This search asks which thickness of a film with (100) faces gives Al4N3F3 (C2) an ionisation energy of 4.818 eV, to within 0.003 eV. Each step is a PBEsol calculation in GPAW. We can compute the crystal only at 4.1, 8.1, 12.2 and 16.2 Å.

Starting at 12.2 Å, we get 4.808 eV.

The value falls short, but a single point gives no direction. A second run at 16.2 Å yields 4.816 eV.

This one is within the tolerance, and the search finishes.